Using CP2K at the revPBE+D3(BJ) level, we search for the biaxial strain in the (001) plane at which Al2O3 (C2/m) attains a band gap of 4.94 eV, to within 0.02 eV. No settings other than -2, -1, 0, +1 and +2 % were included in the calculations.

A first run is performed at 0 % and gives 4.82 eV.

This falls short of the target, and a single run does not indicate the direction of change, so a second run is performed at +2 %, giving 4.56 eV.

A straight line through the last two runs reaches the target at approximately -0.9 %. The nearest available setting, -1 %, gives 4.93 eV.

As this matches 4.94 eV within the tolerance, the procedure is complete after three runs.

The table below collects every run reported here, in the sequence in which it was performed.

```
strain (%)  band gap (eV)
0                    4.82
2                    4.56
-1                   4.93
```